## Screening crystals of three elements by effective electron mass

We have 10 crystals of three elements and want the one whose effective electron mass is 0.38 mₑ, give or take 0.02 mₑ. Using r2SCAN in the unnamed plane-wave code, we compute the effective electron mass candidate by candidate. Here is the band gap for each candidate, taken from earlier calculations.

| candidate | band gap (eV) |
|---|---|
| Al4Sb3As (Amm2) | 0.878 |
| SnSiO4 (Cmmm) | 3.022 |
| Ca3Nb2O8 (C2/m) | 4.682 |
| NaAsSe2 (R-3m) | 0.995 |
| LaScO3 (cubic perovskite) | 3.290 |
| ScInN2 (R3m) | 1.603 |
| CaBe3O4 (I-42m) | 5.738 |
| CaTeO4 (Cmcm) | 2.995 |
| Sr4Te3S (Pm-3m) | 2.291 |
| Hf3SnO8 (Amm2) | 3.684 |

The choice is guided by earlier results for crystals of three elements, in which those with a larger band gap mostly have a larger effective electron mass. First up is CaTeO4, with an effective electron mass of 0.51 mₑ. The value is too high. Going to a smaller band gap, the next candidate is Sr4Te3S at 2.291 eV, giving 0.37 mₑ. That is within the tolerance, so the search is over.